### Matching a target ionisation energy within films with (001) faces

Task: among 11 films with (001) faces, find one with an ionisation energy of 7.828 eV, within 0.200 eV. Method: HSE06@PBE. Program: GPAW 26.7.0. One candidate per run. These calculations start from structures relaxed with another method, PBEsol. Table: band gap for each candidate, from earlier calculations.

```
candidate,crystal structure,film,band gap (eV)
GeSnO4(001),P2_1/c,9.8 Å,2.289
BaO(001),rock salt,11.2 Å,3.298
BaZrS3(001),Pnma,13.9 Å,2.093
CaO(001),rock salt,7.2 Å,4.249
SiGeO4(001),C2,19.0 Å,4.735
CsHgSe(001),–,"7 Å, Cs at the surface",1.588
NbAlO4(001),C2/m,6.2 Å,5.746
Sr2PdO3(001),–,"13 Å, Sr at the surface",2.097
WPbO4(001),I4_1/a,11.9 Å,4.272
NbGaO4(001),C2/m,6.3 Å,5.551
Ba2SnO4(001),I4/mmm,13.3 Å,3.940
```

Guide for the search: in earlier results for films with (001) faces, the ionisation energy is mostly higher where the band gap is larger. The search starts with NbGaO4(001). Result: 8.063 eV. The result is too high. Next is a crystal with a smaller band gap: SiGeO4(001), with 4.735 eV. It gives 9.703 eV. The result for SiGeO4(001) moved away from the target. This goes against the rule of thumb. So the band gap is not all that counts. The search goes on. Since the value is too high, we try Ba2SnO4(001), whose band gap is smaller at 3.940 eV. The result is 5.005 eV. A linear estimate places the target near a band gap of 4.418 eV. The next candidate is WPbO4(001) (4.272 eV), the closest of those remaining, with a result of 7.870 eV. It matches 7.828 eV within the tolerance. The search ends with this crystal.